Selecting among crystals that contain chromium by elastic constant C12

The aim is to find, among 10 crystals that contain chromium, one whose elastic constant C12 equals 110 GPa within 3 GPa. Candidates are calculated one at a time with PET-OMat-S, using UPET 0.3.1. The following table lists the mean nearest-neighbour distance of the candidates, taken from earlier calculations.

| candidate | structure | mean nearest-neighbour distance (Å) |
|---|---|---|
| CrPbO3 | cubic perovskite | 2.11 |
| Sr2CrAuO4 | P4/mmm | 2.25 |
| Ca2CrReO6 | Fm-3m | 2.11 |
| CrMoC2 | R-3m | 2.10 |
| CrCuS2 | P-3m1 | 2.46 |
| ZrTiCrC | P-6m2 | 2.35 |
| NbCrCN | R3m | 2.10 |
| CrNiGe | P6_3/mmc | 2.46 |
| TaCr2CN2 | P3m1 | 2.08 |
| Cr4AlN3 | P6_3/mmc | 2.09 |

Earlier results for crystals that contain chromium link a larger mean nearest-neighbour distance to a lower elastic constant C12 in most cases, and the candidates are chosen accordingly.

1. We start with CrMoC2, which gives 152 GPa.
2. Since the result exceeds the target, the next candidate has a larger mean nearest-neighbour distance. This is Sr2CrAuO4 (2.25 Å), which gives 110 GPa.

This crystal is therefore the one sought, found after two runs.